## Target effective electron mass in crystals of four elements: a candidate search

An effective electron mass of 0.67 mₑ, with a tolerance of 0.04 mₑ, is to be found among 11 crystals of four elements. Each candidate is calculated separately with LDA in VASP. From earlier calculations, minimum direct gap is available for every candidate and is given in the table below.

| candidate | structure | minimum direct gap (eV) |
|---|---|---|
| BaSrHf2O6 | Fm-3m | 3.6 |
| HfGe2SnO8 | I-4m2 | 2.5 |
| Y2GaInO6 | R3 | 3.1 |
| SrCaHf2O6 | Imm2 | 4.1 |
| AlIn2As2P | Cm | 0.7 |
| Zr2HfTiO8 | C222 | 3.0 |
| Mg6ZnCdO8 | Cmmm | 2.0 |
| Ca2TaAlO6 | I4/m | 4.1 |
| LaYAl2O6 | R32 | 4.5 |
| La2GaInO6 | P4/mmm | 2.3 |
| Al2GaInO6 | R3 | 3.3 |

Among crystals of four elements, minimum direct gap and effective electron mass mostly rise together according to earlier results. This trend was used to pick the next candidate.

The first candidate is BaSrHf2O6, for which an effective electron mass of 0.44 mₑ is obtained. The value is too low. A candidate with a larger minimum direct gap, SrCaHf2O6 at 4.1 eV, was calculated next and yields 0.64 mₑ. The result lies within tolerance, so this is the crystal being searched for.